The aim is to identify, among 13 crystals of space group Imm2 that contain oxygen, a crystal whose minimum direct gap is 2.54 eV within 0.09 eV. Calculations with HSE06 in VASP 6.6.1 are performed on one candidate at a time. Structural relaxation preceded these calculations and was performed with PBEsol.

Each candidate's mean atomic mass has been determined previously and is shown below.

```
candidate     mean atomic mass (u)
TiSnPb2O6                     67.7
Sn2Pb4Sb2O13                  72.3
SrSc2TiO6                     32.1
Cd3Pb5O8                      93.8
CaSc2TiO6                     27.4
ScAl2GaO6                     26.5
NaNO2                         17.2
HfTiPb2O6                     73.7
Ge3Pb5O8                      86.4
Sn2Pb4Bi2O13                  80.6
ZrTiPb2O6                     64.9
Ta2Sn2Pb4O13                  77.9
Si2GeSnO8                     31.3
```

Prior results for crystals of space group Imm2 that contain oxygen suggest that the minimum direct gap is mostly smaller where the mean atomic mass is higher, and the search makes use of this relation.

The first calculation concerns HfTiPb2O6 and yields a minimum direct gap of 4.25 eV. Since the value exceeds the target, the search turns to a crystal with a higher mean atomic mass, namely Cd3Pb5O8 (93.8 u). The result is 2.37 eV. The last two results, taken along a straight line, suggest a mean atomic mass near 92.0 u. Among those not yet calculated, Ge3Pb5O8 comes closest at 86.4 u. Its result is 1.71 eV. The result for Ge3Pb5O8 moved away from the target, contrary to the rule of thumb, which shows that the mean atomic mass does not determine the outcome alone. The search continues nonetheless. As the result is too low, Ta2Sn2Pb4O13 is chosen next, its mean atomic mass of 77.9 u being lower. It produces 3.00 eV. According to a straight line through the two most recent results, the target corresponds to a mean atomic mass of about 80.9 u. The candidate closest to this value is Sn2Pb4Bi2O13, with 80.6 u, and it produces 2.49 eV. This crystal thus satisfies the condition of the search, which ends here.